Using PBE0@PBE in GPAW 26.7.0, we look for the biaxial strain in the (10-10) plane at which LuYAl2O6 (P-3m1) has a band gap of 6.11 eV, give or take 0.01 eV. Before these calculations, the structures had been relaxed with r2SCAN. The workflow can run calculations only at -2, -1, 0, +1 and +2 %.

The search begins with a run at 0 %, which gives 6.18 eV. This is above the target, and one run does not show which way to go, so a second run is made at -2 %. It gives 6.30 eV. The linear estimate from the last two runs is about +1.2 %, so the next run is at +1 %, the nearest available setting. It gives 6.11 eV. With that, the target is reached within the tolerance and the workflow stops.